Which pressure gives Cu (hcp) the mean nearest-neighbour distance we want?

For Cu (hcp), the aim is a mean nearest-neighbour distance of 2.494 Å, within 0.002 Å. The question is what pressure gets there, and PBEsol calculations in VASP 6.6.1 answer it. The search is confined to 0, 3, 6 and 9 GPa, as these are the only settings at which runs can be made.

To begin with, a calculation at 3 GPa yields 2.509 Å. The result so far is too high, and physics points the way: pressure usually brings the atoms closer together. Moving accordingly to 9 GPa gives 2.483 Å. By a linear estimate from the last two runs, the target lies near 6.5 GPa. The run at 6 GPa, the nearest setting available, gives 2.495 Å. With that, the target of 2.494 Å is met within the tolerance after three runs.